The task is to find, among 13 point defects in crystals that contain cadmium, one with a maximum gap near the Fermi level of 0.439 eV ± 0.090 eV. Candidates are calculated one by one with r2SCAN in the unnamed code. The change in volume per atom of each candidate is known from earlier calculations. The table lists it.

```json
[
  {"candidate": "CdO", "crystal structure": "P4_2/mnm", "defect": "Al-doped, cell of 32 atoms", "change in volume (%)": -2.797},
  {"candidate": "MnCd3Te4", "crystal structure": "Pmm2", "defect": "Bi-doped, cell of 32 atoms", "change in volume (%)": 0.261},
  {"candidate": "CdPbTeS", "crystal structure": "R3m", "defect": "7.69% As", "change in volume (%)": -0.780},
  {"candidate": "Ga4CdO7", "crystal structure": "C2/c", "defect": "Ni-doped, cell of 24 atoms", "change in volume (%)": -0.018},
  {"candidate": "CdCu2SnSe4", "crystal structure": "I-42m", "defect": "Al-doped, cell of 32 atoms", "change in volume (%)": -1.816},
  {"candidate": "CdSiSnO5", "crystal structure": "C2/c", "defect": "Ga-doped, cell of 32 atoms", "change in volume (%)": 1.828},
  {"candidate": "CdS", "crystal structure": "zinc blende", "defect": "Ca-doped, cell of 32 atoms", "change in volume (%)": 1.278},
  {"candidate": "CdTe", "crystal structure": "wurtzite", "defect": "Si-doped, cell of 36 atoms", "change in volume (%)": -1.513},
  {"candidate": "Cd4Te3Se", "crystal structure": "Pm", "defect": "In-doped, cell of 32 atoms", "change in volume (%)": 1.099},
  {"candidate": "ZnCdTe2", "crystal structure": "P3m1", "defect": "11.1% In", "change in volume (%)": 1.014},
  {"candidate": "CdHClO", "crystal structure": "P6_3mc", "defect": "F-doped, cell of 32 atoms", "change in volume (%)": 3.192},
  {"candidate": "Zn4CdTe4Se", "crystal structure": "Imm2", "defect": "Ag-doped, cell of 50 atoms", "change in volume (%)": -0.493},
  {"candidate": "BeCd3S4", "crystal structure": "P-43m", "defect": "Bi-doped, cell of 32 atoms", "change in volume (%)": 2.905}
]
```

Earlier results for point defects in crystals that contain cadmium show that a larger change in volume per atom mostly goes with a larger maximum gap near the Fermi level. This guides the choice among the candidates.

The first calculation, for Al-doped CdO, gives 0.286 eV. The result is below the target, so a crystal with a larger change in volume per atom comes next. This is Al-doped CdCu2SnSe4, with -1.816 %. Its result is 0.403 eV. This crystal is the one sought. No further candidates need checking.